Searching crystals of space group P-43m for a wanted minimum optical phonon frequency

This entry searches 12 crystals of space group P-43m for one with a minimum optical phonon frequency of 155.5 cm⁻¹, allowing 6.0 cm⁻¹. I calculate candidates in turn with PBE, using VASP 6.6.1. For each candidate, the table below lists the bulk modulus from earlier calculations.

```
candidate,bulk modulus (GPa)
Hf3SnO8,221.05
Sc3GaN4,142.17
Ga4AsP3,72.43
Mg3ZnO4,119.21
Al4P3N,99.00
NaAg3I4,20.58
CaMg7Si4,51.03
Na3CuBr4,18.20
AlIn3Bi4,32.39
NbCu3S4,38.65
Rb4SeS4,12.97
Zr4Co4Sb3P,140.63
```

Among crystals of space group P-43m, the bulk modulus and the minimum optical phonon frequency have mostly risen together in earlier results: where the bulk modulus is higher, the minimum optical phonon frequency is usually higher. The search uses this as a guide.

1. The calculation for Rb4SeS4, the first candidate, gives 31.7 cm⁻¹.
2. That is too low, so the next candidate should have a higher bulk modulus: Sc3GaN4, with 142.17 GPa. It gives 197.1 cm⁻¹.
3. The last two results, on a straight line, call for a bulk modulus near 109.67 GPa. Mg3ZnO4 comes closest with 119.21 GPa and gives 179.6 cm⁻¹.
4. A linear estimate from the last two results gives a bulk modulus of about 87.59 GPa. The closest remaining candidate is Al4P3N (99.00 GPa). Its result is 154.6 cm⁻¹.

This is the crystal that was looked for, so the search ends here.